### Finding a crystal with a set lattice parameter a among crystals of space group C222 that contain platinum

Target: a lattice parameter a of 5.0613 Å, within 0.0500 Å. Candidates: 9 crystals of space group C222 that contain platinum. Each is calculated in turn with PET-OMat-S in UPET. The table lists the known mean atomic mass of each candidate.

```
candidate,mean atomic mass (u)
Zr2Ni2PtRuSi4,71
ZnPtSn8,121
Hf2CoPt3Si4,111
TiAl8Pt3,71
Al8Cu3Pt,50
Ga8AgPt,86
PdPtSn8,125
AuPtGe8,97
V2Zn5Pt,78
```

Earlier results cover crystals of space group C222 that contain platinum. Within this group, the lattice parameter a is mostly larger when the mean atomic mass is higher. This trend guides the next choice. PdPtSn8 is calculated first. It gives 6.5328 Å. The last result is too high. A crystal with a lower mean atomic mass is next. This is Al8Cu3Pt, with a mean atomic mass of 50 u. It gives 5.0293 Å. This crystal is the one sought. The search ends after two runs.